Locating the pressure at which AlBN2 (P-3m1) attains a target change in volume per atom

At which pressure does the change in volume per atom of AlBN2 (P-3m1) come to −11.15 %, within 0.40 %? This question is addressed by PET-OMAD-S+D3(BJ) calculations performed with UPET 0.3.1. Runs are available exclusively at 1.5, 3, 4.5 and 6 GPa, and no intermediate settings were examined.

The search begins at 3 GPa, where the value is −8.07 %.

The value is too high. Since one run alone does not show which way to proceed, a further run is made at 4.5 GPa, which yields −10.97 %.

The target is reproduced within the tolerance, and the search terminates at this point.